Sought is the one among 17 crystals that contain tantalum whose maximum zone-centre phonon frequency without LO shift equals 168.7 cm⁻¹ within 30.0 cm⁻¹. Each candidate is calculated in turn with MACE-MPA-0 using MACE.

For each candidate, earlier calculations provide the mean nearest-neighbour distance:

```
candidate,structure,mean nearest-neighbour distance (Å)
TaGaGeC,P3m1,2.22
Y2TaSbO8,Cm,2.02
CsLiTa2O6,R3m,2.03
Ta4NbMoC2N4,P3m1,2.21
BaTaO3,cubic perovskite,2.24
Ta2NbMoC4,Cmm2,2.25
TaGaO4,P2/c,1.95
Ta2NbVC3,R3m,2.16
TaW,Cmme,2.76
TiTaNb2C4,P2/m,2.21
TaVH,Cm,1.85
YTaPb2O6,Pmm2,2.08
TaPt4Ge,P-6m2,2.62
Li2TaNbS6,Pmc2_1,2.41
TaCo4Mo,F-43m,2.49
ZrTaSi2,Pm,2.54
TaW4C5,P-6m2,2.20
```

Since earlier results for crystals that contain tantalum show a lower maximum zone-centre phonon frequency without LO shift mostly where the mean nearest-neighbour distance is larger, the candidates are chosen with this in mind.

The search begins with Ta4NbMoC2N4, which gives 508.0 cm⁻¹. The next candidate, TaCo4Mo, has a larger mean nearest-neighbour distance (2.49 Å), as the last result was too high. It gives 317.3 cm⁻¹. A straight line through the last two results puts the target at a mean nearest-neighbour distance of about 2.71 Å. Of the candidates left, TaW comes nearest (2.76 Å), and it gives 175.8 cm⁻¹. Since the result falls within the tolerance of the target, this crystal is the answer and the search ends.